This search looks for the shear strain between [001] and [010] that brings the band gap of Al3GaSbAs3 (Cm) to 0.79 eV (tolerance 0.01 eV). Calculations use LDA in GPAW. The available settings are limited to 0, +1.5, +3 and +4.5 %, and the answer must be sought among these.

Run 1 at 0 % gives 0.86 eV. Since the first run already used an extreme setting and its value was too high, the search can only move one way. +1.5 % is next and gives 0.84 eV. A straight line through the last two runs hits the target at about +5.2 %. The nearest available setting is +4.5 %, which gives 0.70 eV. Going by a linear estimate, about +2.6 %. The nearest setting is +3 %, giving 0.79 eV. Good enough. At +3 % the result is 0.79 eV, so we stop here after four runs.